**Finding a crystal with a wanted band gap among crystals of 5 elements**

There are 12 crystals of 5 elements to choose from, and the one wanted has a band gap of 2.5 eV, to within 0.1 eV. Its band gap is found by calculations with LDA in SIESTA, done for one candidate after another. Each candidate's mean atomic mass is known in advance and appears in the table below.

```
candidate               mean atomic mass (u)
AlCdAgHgTe4 (I-4)                      119.8
AlGa4InSe3S3 (Cm)                       62.8
NaLiSi2Ge2N6 (Cm)                       26.3
Zn2SnPbSb2As2 (C2)                     106.3
YSc3In2P5N (C2/m)                       51.9
Sr2CaCu2Bi2O8 (I4/mmm)                  59.2
ScNbSiGeO8 (I-4m2)                      30.5
Y3AlGaIn3N8 (Cm)                        51.2
AlIn3SbAsP2 (Ima2)                      78.8
CaZrTiPbO6 (I-4)                        48.2
AgAuHgSiTe4 (I-4)                      130.5
ZrHfTiGeO8 (I-4)                        43.2
```

Earlier results for crystals of 5 elements show that those with a higher mean atomic mass mostly have a lower value of the band gap. This was used to guide the choice of candidates. Starting with NaLiSi2Ge2N6, the band gap comes out as 3.7 eV. This is too high, so the next candidate has a higher mean atomic mass: YSc3In2P5N, with 51.9 u. It gives 0.0 eV. The last two results give a straight line. The target lies at a mean atomic mass of about 34.6 u. Of the candidates left, ScNbSiGeO8 is closest (30.5 u). It gives 3.1 eV. A linear estimate points to a mean atomic mass of about 34.6 u. Among the remaining crystals, ZrHfTiGeO8 is closest (43.2 u). For it, 3.1 eV is found. The value is too high. The next choice is therefore Y3AlGaIn3N8, which has a higher mean atomic mass of 51.2 u, and its result is 1.1 eV. A straight line through the two latest results points to a mean atomic mass near 45.6 u. The remaining candidate closest to this is CaZrTiPbO6 (48.2 u). The calculation yields 2.6 eV. This matches the target of 2.5 eV within the tolerance, so the search among the crystals ends here.